# Dependence of the effective hole mass of HfSiO4 (Cmmm) on shear strain between [010] and [100]

The question addressed here is at which shear strain between [010] and [100] the effective hole mass of HfSiO4 (Cmmm) comes to 1.709 mₑ within 0.009 mₑ. Calculations with PBE in CP2K provide the answer. Calculations are available only at the settings 0, +1.5, +3 and +4.5 %.

The first run, at 0 %, gives 1.662 mₑ. The value from the first run, made at the end of the available range, is too low. The search accordingly moves to the settings that remain on one side, beginning with +1.5 %, which gives 1.681 mₑ. Because the previous step fell short, the setting is advanced to +4.5 %. The result is 1.811 mₑ. The target falls between the values obtained at +1.5 % and +4.5 %. A run at +3 %, which lies between these settings, yields 1.726 mₑ. The search ends without a setting that satisfies the tolerance. The results for +1.5 % and +3 %, adjacent among the available settings, bracket the target of 1.709 mₑ without falling within the tolerance of it. The closest result is 1.726 mₑ, obtained with +3 %. A straight line between the two results meets the target near +2.4 %.

The following table gives all runs in the order in which they were carried out.

```
strain (%)  hole mass (mₑ)
0                    1.662
1.5                  1.681
4.5                  1.811
3                    1.726
```